Among 11 crystals that contain potassium, one with a density of 1.835 g/cm³, within 0.100 g/cm³, is sought. Each candidate gets a separate PBEsol calculation in VASP.

The table lists the known mean atomic mass of each candidate.

```
candidate   structure  mean atomic mass (u)
K3Ta3B2O12      P-62m                    44
K6NbSbSe8          R3                    68
RbKAl2F8         Cmmm                    28
KNa2N9           C2/m                    18
K2La2BiSb        Imm2                   114
K3NaAg8S6          Cm                    66
RbKCr2O3         R-3m                    40
KCrCuN2         P-4m2                    37
K2AgPdF6        Fm-3m                    41
KLiBi2O6           R3                    56
K6CO            P-6m2                    33
```

Earlier results for crystals that contain potassium show that a higher mean atomic mass mostly goes with a higher density. This guides the choice.

For K2AgPdF6, the first candidate, the density comes out as 4.302 g/cm³. The value exceeds the target, which points to a lower mean atomic mass. KNa2N9, with 18 u, gives 1.812 g/cm³. With this result, the crystal sought is found after two runs.